Among 9 crystals of three elements, we seek one whose maximum zone-centre phonon frequency without LO shift equals 735 cm⁻¹ within 20 cm⁻¹. The maximum zone-centre phonon frequency without LO shift is computed with SevenNet-0 in SevenNet 0.13.0, for a single candidate per run. The table below lists the mean atomic mass of each candidate, which is already known.

```
candidate  structure  mean atomic mass (u)
YZrHf2          Pmm2                134.28
BaCa3O         Pm-3m                 54.71
TiMoB2        I4_1md                 41.36
Co2NiSn6       P-3m1                 98.76
Al2CuIr         P3m1                 77.43
ScAlO3          C2/m                 23.99
Mn2Co3Pt        Cmmm                 80.29
TiNbSi4       P2_1/m                 42.19
Ga2Pt8Te      P4/mmm                166.15
```

Earlier results for crystals of three elements show that those with a higher mean atomic mass mostly have a lower maximum zone-centre phonon frequency without LO shift. This guides the choice of the next candidate. For YZrHf2, the first candidate, the maximum zone-centre phonon frequency without LO shift is 125 cm⁻¹. We are below the target and go to a lower mean atomic mass: the calculation for TiMoB2, with a mean atomic mass of 41.36 u, yields 698 cm⁻¹. The value falls short of the target. A candidate with a lower mean atomic mass is ScAlO3 (23.99 u), and its result is 743 cm⁻¹. That meets the target of 735 cm⁻¹, so the search stops with this crystal.